At which share of Te replaced by S the lattice parameter b of Ge3Sn2Te3Se2 (Cm) reaches 4.0807 Å, within 0.0100 Å, is determined below by a series of PBEsol calculations in GPAW 26.7.0. The available runs are restricted to the settings 0, 33.3, 66.7 and 100 %.

At 66.7 %, the first run yields 4.0263 Å. This is below the target, and a single run does not show in which direction to move. A second run is therefore made at 0 %. It gives 4.1717 Å. A straight line through the last two runs reaches the target at about 42 %. The nearest available setting is 33.3 %, which gives 4.0799 Å. With this result the target of 4.0807 Å is met within the tolerance, and the search ends.

Listed in chronological order, the runs were as follows.

| share replaced (%) | b (Å) |
|---|---|
| 66.7 | 4.0263 |
| 0 | 4.1717 |
| 33.3 | 4.0799 |